In this exercise, the Debye temperature of 13 crystals of three elements is calculated candidate by candidate with PET-OMat-S+D3(BJ) in UPET 0.3.1, until one is found at 856.07 K within 20.00 K. The mean nearest-neighbour distance of each candidate is known from earlier calculations and is listed in the following table.

```
candidate              mean nearest-neighbour distance (Å)
Mg4Te3Se (P3m1)                                      2.691
SiGe5N8 (R-3m)                                       1.909
SiGeSn2 (R3m)                                        2.617
GaAl3As4 (P-43m)                                     2.455
HfNiSi (half-Heusler)                                2.475
In5Sb2As3 (C2)                                       2.688
TaNbN2 (C2)                                          2.207
Na2CdSe2 (Ibam)                                      2.747
Na2MgSe2 (Ibam)                                      2.673
Mg5TeSe4 (I-4m2)                                     2.589
KAgBr2 (P4/mmm)                                      3.050
Rb2SnBr6 (Fm-3m)                                     2.892
LaLuO3 (P-6m2)                                       2.287
```

Earlier results for crystals of three elements show that those with a larger mean nearest-neighbour distance mostly have a lower Debye temperature. This guides the choice of the next candidate. For GaAl3As4, the first candidate, the Debye temperature is found to be 363.21 K. This is too low, so a crystal with a smaller mean nearest-neighbour distance is taken next: TaNbN2, with a mean nearest-neighbour distance of 2.207 Å. It gives 663.30 K. The result falls short of the target. We therefore turn to SiGe5N8, whose mean nearest-neighbour distance is smaller at 1.909 Å, and obtain 844.15 K. This meets the requirement, and the search is complete after three runs.